For LiZn (Fd-3m), we search for the shear strain between [001] and [110] that brings the Fermi velocity to 10.09 ×10⁵ m/s. A result within 0.01 ×10⁵ m/s counts as a match. The method is PBEsol, and the program is Quantum ESPRESSO 7.5. The runs are limited to 0, +1.8, +3.6 and +5.4 %.

We begin with a run at +3.6 %. It gives 10.13 ×10⁵ m/s. This is too high. One run does not show which way to go. So we make a second run at +5.4 %. It gives 10.09 ×10⁵ m/s. This meets the target. The setting is +5.4 %, and the value is 10.09 ×10⁵ m/s. The search took two runs.